# HfTaSi2O8 (C2/m): the biaxial strain in the (100) plane at which a target density is reached

This page records a search for the biaxial strain in the (100) plane that gives HfTaSi2O8 (C2/m) a density of 6.145 g/cm³, within 0.007 g/cm³. All runs were made with PBE+D3(BJ) in the unnamed code. No settings other than -2.25, -1.5, -0.75 and 0 % are accessible for the runs.

First, 0 % is tried. This gives 6.057 g/cm³. Because stretching a crystal usually lowers its density, a value that is too low indicates on which side the next setting should lie. The setting -1.5 % was taken and yielded 6.146 g/cm³. Since the tolerance is satisfied, the search stops at this point, after two runs. Between the runs, interpolation gives about -1.483 % for exactly 6.145 g/cm³.